Using VASP 6.6.1 with PBEsol, candidates from 9 crystals of space group Pm-3m are calculated one by one until the transverse speed of sound matches 2.613 km/s within 0.100 km/s. Each candidate's mean atomic mass is given below. It does not need to be calculated:

| candidate | mean atomic mass (u) |
|---|---|
| Y4SbP3 | 71.29 |
| Ti3AlN4 | 28.33 |
| K4I3Cl | 71.57 |
| BaMg3S4 | 42.31 |
| K4I3Br | 77.12 |
| K4I3F | 69.51 |
| Mg3ZnS4 | 33.32 |
| NbCo2Ag | 79.66 |
| Ca3ZnS4 | 39.23 |

The choice is guided by earlier results for crystals of space group Pm-3m, where a lower transverse speed of sound is mostly found together with a higher mean atomic mass.

1. First, K4I3Cl is calculated, giving 1.508 km/s.
2. Since the result is too low, we pick a crystal with a lower mean atomic mass, namely K4I3F (69.51 u), and get 1.538 km/s.
3. The result is too low, so the search moves to a lower mean atomic mass. For Ca3ZnS4, with 39.23 u, the value is 3.588 km/s.
4. That is too high, so the next candidate should have a higher mean atomic mass: BaMg3S4, with 42.31 u. It gives 3.434 km/s.

The search ends here with no crystal found. The results and the guiding rule indicate that reaching the target of 2.613 km/s would need a mean atomic mass between 42.31 u and 69.51 u. None of the remaining candidates has a mean atomic mass in that interval. Closest was BaMg3S4, at 3.434 km/s.